**How the strain along [111] under uniaxial stress can bring PtSn2 (fluorite) to a wanted uniaxial stress**

In this section I look for the strain along [111] under uniaxial stress that brings the uniaxial stress of PtSn2 (fluorite) to 0.862 GPa, within 0.200 GPa, with calculations done in MACE 0.3.16 at the MACE-MPA-0 level. Only the settings -3, -1.5, +1.5 and +3 % were available for the runs.

I started with a run at -3 %, which gives -1.403 GPa. Physics gives a clear hint here: more stretching needs more tensile stress. With the value too low, the next setting to try was -1.5 %, and it produced -0.687 GPa. From a linear estimate based on the last two runs, the target should be reached at about +1.7 %. Running at the nearest available setting, +1.5 %, gives 0.834 GPa. As this falls within the allowed deviation from 0.862 GPa, the search stopped here, having taken three runs in total.